We search for the strain along [010] under uniaxial stress that brings the uniaxial stress of AlGa2As3 (Imm2) to 0.61 GPa within 0.10 GPa, using GFN1-xTB in tblite 0.8.0. We can run calculations only at -1.6, -0.8, +0.8 and +1.6 %.

Starting at +1.6 %, the result is 1.17 GPa. The current result is too high, and more stretching needs more tensile stress. The search therefore tries −0.8 % next and obtains −0.66 GPa. A linear estimate from the last two results points to roughly +0.87 %, so the next run goes to +0.8 %, the closest available setting, and returns 0.61 GPa. This lies within the tolerance around the target of 0.61 GPa, so the search stops after three runs.

The runs described above appear below in chronological order.

```
strain (%)  uniaxial stress (GPa)
1.6                          1.17
−0.8                        −0.66
0.8                          0.61
```